## On the strain along [001] under uniaxial stress at which ZrHf2NbN4 (Cmmm) attains a set mean nearest-neighbour distance

The strain along [001] under uniaxial stress is to be found at which ZrHf2NbN4 (Cmmm) has a mean nearest-neighbour distance of 2.2334 Å, within 0.0010 Å. Calculations are done with PET-OMAD-S in UPET 0.3.1. Runs are restricted to the settings -4.5, -3, -1.5 and 0 %.

At 0 %, the first result is 2.2363 Å.

The value so far is too high. Since stretching a crystal usually moves its atoms apart, −1.5 % was run next. It gave 2.2302 Å. A target of 2.2334 Å falls between the results of the adjacent settings −1.5 % and 0 %. Both miss the tolerance. The best available is 0 %, at 2.2363 Å. The target is reached at about −0.7 % on a straight line between the two results.